We are given 13 crystals that contain arsenic and need one with a minimum direct gap of 2.501 eV, to within 0.100 eV. Candidates are calculated one by one using HSE06 in VASP 6.6.1. All geometries come from an earlier relaxation with r2SCAN.

The table gives the known mean atomic mass of the candidates.

```
candidate,structure,mean atomic mass (u)
AlAs,Pa-3,51
AlHgAsSe,R3m,95
In2AsP,Pm,84
Ga4SbAs2P,P-42m,73
Al5GaAs3P3,P3m1,44
Pb3As2O8,C2,69
Tl3AsS3,R3m,112
In5As4P,Imm2,90
AlIn2Sb2As,I-4m2,96
Ba2TaAsO6,Fm-3m,63
Al3Ga2As3P2,R3m,51
ZnInAsTe,R3m,96
In8AsP7,Cm,76
```

Since earlier results for crystals that contain arsenic show that a higher mean atomic mass mostly comes with a smaller minimum direct gap, the mean atomic mass serves as a guide.

A first calculation on AlHgAsSe returns 1.098 eV. As the value falls short of the target, the next candidate should have a lower mean atomic mass. This is Ga4SbAs2P, at 73 u, which gives 0.921 eV. Contrary to expectation, Ga4SbAs2P takes us further from the target, a sign that mean atomic mass is not all that counts. We continue searching. To bring the value up, the next candidate has a lower mean atomic mass: Al5GaAs3P3 (44 u). It returns 2.542 eV. Since this crystal meets the target, the search is complete after three runs.